The question is at which biaxial strain in the (001) plane the strain normal to the plane of SiGe2SnO8 (Pmmm) reaches 0.262 %, within 0.040 %. I answered it with PBE calculations in Quantum ESPRESSO. The setup allows runs at -1.5, -0.75, +0.75 and +1.5 % and at no other settings.

I started at -1.5 %, which gives 0.370 %.

The value so far is too high. Since a crystal that is stretched in a plane usually gets thinner across it, the next run was -0.75 %, which gave 0.179 %. There is no setting that meets 0.262 % within the tolerance. The results for the neighbouring settings -1.5 % and -0.75 % lie on either side of it, and neither is close enough. -0.75 % is the closer one, at 0.179 %. Joining the two results with a straight line gives about -1.08 % for the target.